Our question: among 11 crystals of the Cu3Au type, which one has a Young's modulus of 93 GPa, to within 5 GPa? Each candidate is calculated separately with EAM in LAMMPS. Here is the mean nearest-neighbour distance for each candidate, as found in earlier calculations.

| candidate | mean nearest-neighbour distance (Å) |
|---|---|
| AuPt3 | 2.84 |
| CoPt3 | 2.70 |
| AlNi3 | 2.50 |
| Al3Cu | 2.80 |
| Ag3Pd | 2.85 |
| AlAg3 | 2.88 |
| NiAu3 | 2.80 |
| AlPb3 | 3.38 |
| PdPt3 | 2.76 |
| TaCo3 | 2.59 |
| Cu3Pd | 2.62 |

Among crystals of the Cu3Au type, earlier results show that the Young's modulus is mostly lower when the mean nearest-neighbour distance is larger. This guides our choice of candidate. To begin, we take AlPb3, which gives 38 GPa. Since the value falls short, we look for a smaller mean nearest-neighbour distance. Ag3Pd has 2.85 Å, and its result is 99 GPa. From a linear estimate through the last two points, the target lay near a mean nearest-neighbour distance of 2.90 Å. The nearest candidate left was AlAg3, with 2.88 Å. Its result was 83 GPa. The search is now finished, and it has not found the crystal we were after. From the rule behind the search and the values computed so far, the mean nearest-neighbour distance should fall between 2.85 Å and 2.88 Å. Checking the remaining candidates shows that none of them is in this range. The nearest result came from Ag3Pd, at 99 GPa.